Solution: choosing the pressure that gives ZrC (rock salt) its wanted transverse speed of sound

Question: which pressure gives ZrC (rock salt) a transverse speed of sound of 4.674 km/s, within 0.010 km/s? It is answered by runs with PET-OMAD-S in UPET. At settings other than 0, 4, 8, 12 and 16 GPa, no runs are possible.

At 0 GPa, the first run gives 4.576 km/s. Result of the first run: too low, at an extreme setting. That leaves the settings on one side only. Next: 8 GPa, which gives 4.672 km/s. The search therefore ends here, after two runs, with a result close enough to 4.674 km/s.